In this example we ask at which share of Sn replaced by Ge the shear modulus of Si5Sn3 (Pm) reaches 46.50 GPa, within 0.80 GPa. We answer the question with calculations using PBE in VASP 6.6.1. In the present case, a calculation can be run at 0, 33.3, 66.7 and 100 % only.

A first calculation is made at 0 %. The result is 42.03 GPa. With the first run at an end of the range and its result too low, the remaining candidates lie on one side. 66.7 % is run next and gives 51.56 GPa. A linear estimate from the last two runs places the target near 31 %. The closest setting we can use is 33.3 %, and there the result is 46.26 GPa. The value agrees with the target of 46.50 GPa within the tolerance, which concludes the search after three runs.